This entry tracks the search for the pressure that brings the minimum direct gap of Sc4S3O3 (P2/m) to 0.30 eV, within 0.01 eV, using r2SCAN calculations in VASP 6.6.1. The available runs cover 0, 4, 8 and 12 GPa, and nothing in between or beyond.

Starting at 12 GPa, we get 0.20 eV.

At the end of the range, the first run gave a value that is too low. That leaves settings on one side only. Next is 8 GPa, which gives 0.30 eV.

That is within the tolerance, so the search stops here.